At what biaxial strain in the (001) plane does the density of Mo4SiGe7 (Pm) reach 8.21 g/cm³, to within 0.01 g/cm³? In this example we answer that question with PBEsol calculations in GPAW 26.7.0. We are limited to a fixed set of settings here, namely -0.5, 0, +0.5 and +1 %, so no other values can be chosen.

Starting at 0 %, we obtain 8.33 g/cm³. So far the value is too high. Since stretching a crystal usually lowers its density, the next setting to try is +1 %, which gives 8.21 g/cm³. That is close enough to the target of 8.21 g/cm³, and we can stop.